# In search of the right thickness of a film with (10-10) faces: the mean nearest-neighbour distance of Zr2InC (P6_3/mmc)

At which thickness of a film with (10-10) faces does the mean nearest-neighbour distance of Zr2InC (P6_3/mmc) reach 2.4648 Å, within 0.0020 Å? Calculations with PBEsol in the unnamed code are used to answer this question. Calculations are available only at the following settings: 5.8, 8.7, 11.5 and 14.4 Å.

At 11.5 Å, the starting point, the calculation returns 2.4525 Å. Too low, then, though one run cannot tell which way to adjust. A second run at 14.4 Å produces 2.4639 Å. This meets the target within the tolerance, and two runs were needed in all.